At which pressure does the Fermi velocity of TiMo (Cmmm) reach 4.48 ×10⁵ m/s, within 0.03 ×10⁵ m/s? Calculations with PBE in VASP 6.6.1 answer this. Calculations can be done for 0, 4, 8, 12 and 16 GPa and for no other setting.

A run at 0 GPa comes first. It gives 4.36 ×10⁵ m/s. The first run at an extreme setting gave a value that was too low. This leaves settings on one side only. We therefore try 4 GPa. The result is 4.50 ×10⁵ m/s. This result meets the target. The search stops after two runs.